Calculations with PBE+D3(BJ) in GPAW, made one candidate at a time, are used to find which of 9 crystals that contain oxygen reaches a minimum direct gap of 1.08 eV, within 0.10 eV.

The formation energy of every candidate is known from earlier calculations and is listed here.

```
candidate  structure  formation energy (eV/atom)
TiZnBi2O6       P4mm                       -1.80
Ba2H3NO6       P-62m                       -1.61
BiIO          P4/nmm                       -1.18
MgPbO2          Amm2                       -1.60
NiPtO4          C2/m                       -0.53
Al2HgSiO6      P-3m1                       -1.98
ZrHfSi2O8       Pmm2                       -2.65
AlHO2         Cmc2_1                       -2.32
Zn2CdSnO4       Imm2                       -1.01
```

Previous results for crystals that contain oxygen suggest a useful rule: where the formation energy is higher, the minimum direct gap is mostly smaller. The search makes use of this. First up is AlHO2: its minimum direct gap comes out at 5.52 eV. Since the value is above the target, a crystal with a higher formation energy comes next. NiPtO4, whose formation energy is -0.53 eV/atom, yields 0.55 eV. That is too low, so the next candidate should have a lower formation energy: BiIO, with -1.18 eV/atom. It gives 1.86 eV. A straight line through the last two points suggests a formation energy near -0.79 eV/atom. Of those left, Zn2CdSnO4 (-1.01 eV/atom) comes closest, and yields 1.08 eV. With that result, the search has found its crystal, after four runs.